The question now is at which strain along [010] under uniaxial stress the band gap of BaTiO3 (Amm2) reaches 2.271 eV, to within 0.010 eV. I answer it with PW91 calculations in FLEUR MaX-R8.1. I should add that the structures themselves were relaxed earlier with PBEsol, not with the method used for these values. I can only run the calculation at -1.5, 0, +1.5 and +3 %, so I will restrict the search to these settings.

To start, I take 0 % and get 2.185 eV. This falls short of the target. To see which way the value moves, I add a run at +3 % and get 2.359 eV. If the value changed linearly, the target would be reached at about +1.5 %. The closest available setting is +1.5 %. It gives 2.270 eV. This is close enough to the target of 2.271 eV, and the search ends after three runs.